Going through crystals that contain yttrium to hit a chosen volume per atom

We're looking among 11 crystals that contain yttrium for one with a volume per atom of 20.154 Å³, to within 0.400 Å³. We work through them one by one, using revTPSS in VASP 6.6.1.

We already have the mean atomic mass for every candidate, listed below.

| candidate | structure | mean atomic mass (u) |
|---|---|---|
| YGaIn2O6 | R3 | 48 |
| YAuAs2 | P4/nmm | 109 |
| Y2ScAlN4 | P-42m | 38 |
| YPtSb | half-Heusler | 135 |
| LaLu2YO6 | Pm | 67 |
| YGa2 | P6/mmm | 76 |
| LuYAl2O6 | Fm-3m | 41 |
| LaYN2 | P4/mmm | 64 |
| LaYAl2O6 | P-3m1 | 38 |
| YAlGaN3 | Imm2 | 38 |
| YO | rock salt | 52 |

Earlier results for crystals that contain yttrium show that those with a higher mean atomic mass mostly have a larger volume per atom. We can use that to guide the choice.

1. We begin with YGaIn2O6 and get a volume per atom of 12.454 Å³.
2. Too low. Next is YAuAs2, whose mean atomic mass is higher at 109 u, and it gives 19.897 Å³.

This one meets the target of 20.154 Å³ within the tolerance, which makes it the crystal we were after.